# The mean nearest-neighbour distance of crystals that contain sulfur and the search for a target value

The question is which of 10 crystals that contain sulfur reaches a mean nearest-neighbour distance of 2.61 Å, to within 0.01 Å. Each candidate is calculated in turn using r2SCAN+D3(BJ) in VASP 6.6.1. For every candidate, the mean atomic mass is known beforehand, as shown below.

```json
[
  {"candidate": "TaReSn2S8 (Pmm2)", "mean atomic mass (u)": 71.8},
  {"candidate": "Hf2SnS6 (C2/m)", "mean atomic mass (u)": 74.2},
  {"candidate": "In4Se3S (P3m1)", "mean atomic mass (u)": 91.0},
  {"candidate": "Ge3Se2S4 (P-1)", "mean atomic mass (u)": 56.0},
  {"candidate": "Bi2SeSCl2 (Pmc2_1)", "mean atomic mass (u)": 100.0},
  {"candidate": "ZrSi3S8 (P2/m)", "mean atomic mass (u)": 36.0},
  {"candidate": "ZnGa2S4 (R3m)", "mean atomic mass (u)": 47.6},
  {"candidate": "TiNbS4 (P-6m2)", "mean atomic mass (u)": 44.8},
  {"candidate": "Sn4Te3SeS4 (Pm)", "mean atomic mass (u)": 88.7},
  {"candidate": "NbSeSBr2 (C2/m)", "mean atomic mass (u)": 72.7}
]
```

Earlier results for crystals that contain sulfur show that those with a higher mean atomic mass mostly have a larger mean nearest-neighbour distance. This was used to guide the choice of the next candidate.

The first candidate is Bi2SeSCl2, and its mean nearest-neighbour distance comes out as 2.76 Å. Too high, so a crystal with a lower mean atomic mass is tried: NbSeSBr2, at 72.7 u, which gives 2.46 Å. A straight line through the last two results suggests a mean atomic mass near 86.3 u. Of those remaining, Sn4Te3SeS4 (88.7 u) is closest, and it gives 2.56 Å. From a straight line through the last two results, the target should lie at a mean atomic mass of about 96.7 u. In4Se3S, at 91.0 u, is the nearest of those left and gives 2.61 Å. This crystal meets the target within the tolerance, which ended the search after four runs.